To find the strain along [1-100] under uniaxial stress that gives ScGe2SbTe5 (P3m1) a volume per atom of 29.265 Å³ within 0.020 Å³, I ran rev-vdW-DF2 calculations in VASP 6.6.1. We can only run the calculations at -1.6, -0.8, 0, +0.8 and +1.6 %.

I started at 0 %, which gives 29.159 Å³. The value so far is too low. Since stretching a crystal usually gives it more volume, the next run was +0.8 %, which gave 29.264 Å³. This lies within the tolerance of the target, which ends the search.